Which of 12 indium vacancies has a defect formation energy of 1.374 eV within 0.300 eV? Candidates are calculated one at a time with MACE-MPA-0 in MACE. Known outward shifts of the neighbours of the candidates, from earlier calculations, are as follows.

| candidate | crystal structure | defect | mean outward shift of neighbours (Å) |
|---|---|---|---|
| Ga3InN4 | Amm2 | In vacancy, −0.5% biaxial strain in the (010) plane, cell of 31 atoms | -0.03 |
| InAlN2 | P3m1 | In vacancy, cell of 35 atoms | 0.02 |
| MgAlInO4 | Imma | In vacancy, cell of 27 atoms | 0.08 |
| GaInP2 | P-4m2 | In vacancy, cell of 31 atoms | -0.20 |
| GaIn2Se4 | – | In vacancy (4-fold site), sheet, cell of 27 atoms | -0.39 |
| Sc2GaInO6 | R3 | In vacancy, cell of 39 atoms | 0.18 |
| In2TeC | R3m | In vacancy (3-fold site), cell of 27 atoms | 0.44 |
| ScGaIn2O6 | R3 | In vacancy (site 2 of 2), cell of 39 atoms | 0.16 |
| InAg3 | Cu3Au type | In vacancy, cell of 31 atoms | -0.05 |
| In5SbAs3P | Cm | In vacancy (site 4 of 5), cell of 29 atoms | -0.31 |
| AlGaIn2As4 | P3m1 | In vacancy (site 2 of 2), cell of 31 atoms | -0.38 |
| GaIn4P5 | R3m | In vacancy (site 4 of 4), cell of 29 atoms | -0.20 |

For indium vacancies, earlier results show that those with a larger outward shift of the neighbours mostly have a higher defect formation energy. The next candidate is chosen on this basis.

Candidate 1: the In vacancy in In2TeC. Result: 2.194 eV. The result is above the target, so the next candidate has a smaller outward shift of the neighbours: the In vacancy in Sc2GaInO6, at 0.18 Å. It gives 7.176 eV. Contrary to expectation, the result for the In vacancy in Sc2GaInO6 moved away from the target. This shows that the outward shift of the neighbours does not account for everything. The search continues from here. Since the value exceeds the target, the In vacancy in GaIn2Se4 is chosen next for its smaller outward shift of the neighbours of -0.39 Å. Result: 0.487 eV. Joining the last two results by a straight line gives an outward shift of the neighbours of roughly -0.31 Å for the target. The closest candidate left is the In vacancy in In5SbAs3P, with -0.31 Å. It gives 1.555 eV. The target of 1.374 eV is met by this crystal, and the search stops here.